Task: find the share of Ga replaced by Al that gave GaInN2 (P3m1) a Young's modulus of 190.5 GPa, to within 0.7 GPa. The calculations were done with PBEsol in the unnamed plane-wave code. Calculations were limited to the settings 0, 33.3, 66.7 and 100 %.

A first run was made at 100 %. It gave 195.9 GPa. With the first run at the end of the available range and its result too high, every remaining candidate lay on one side. We took 66.7 % next and obtained 192.0 GPa. The last step went the right way but not far enough, so the next run was made further on, at 33.3 %. It gave 188.5 GPa. Between 33.3 % and 66.7 % there were no further settings to try. The target, 190.5 GPa, lay between their results, and both missed it by more than the tolerance. The closest result was 192.0 GPa, from 66.7 %. A linear interpolation reached the target at about 52 %.